The question is which of 9 crystals of two elements has a volume per atom of 28.92 Å³, within 0.90 Å³. It is answered by calculating the volume per atom of the candidates one by one, with AM05 in ABINIT 10.8.3.

Before the search is started, the mean atomic mass is known for every candidate, as shown below.

| candidate | mean atomic mass (u) |
|---|---|
| NbAl5 (P6_322) | 38.0 |
| SiSn7 (P3m1) | 107.4 |
| BeTe (zinc blende) | 68.3 |
| BN (WC type) | 12.4 |
| MgZn (CsCl type) | 44.8 |
| BN (rock salt) | 12.4 |
| PbS (rock salt) | 119.6 |
| BaO2 (I4/mmm) | 56.4 |
| PbSe (rock salt) | 143.1 |

The choice of candidates can be guided by earlier results for crystals of two elements. In those, the volume per atom was mostly larger when the mean atomic mass was higher. The calculation is first made for BeTe, giving 22.17 Å³. A higher mean atomic mass should bring the value up, so PbS is chosen, with 119.6 u. Its result is 25.97 Å³. The result lies below the target. For this reason PbSe is taken next, as its mean atomic mass is higher (143.1 u). A value of 28.73 Å³ is obtained. PbSe meets the target with 28.73 Å³, after three runs.